### On the shear strain between [11-20] and [1-100] needed for a given mean nearest-neighbour distance in LaScAl2O6 (P-3m1)

Calculations with PET-OMat-S in UPET are used to find at which shear strain between [11-20] and [1-100] the mean nearest-neighbour distance of LaScAl2O6 (P-3m1) comes to 1.940 Å, within 0.001 Å. Runs could be performed at 0, +1.12, +2.25 and +3.38 % and at no other settings.

The first run, at 0 %, gives 1.946 Å. With the first run placed at the extreme end of the range and its result too high, the search could only move in one direction. +1.12 % was therefore tried next, giving 1.943 Å. By a linear estimate from the last two runs, the target lies at about +2.2 %. At +2.25 %, the nearest setting available, the value is 1.940 Å. The result falls within the tolerance, which concluded the search.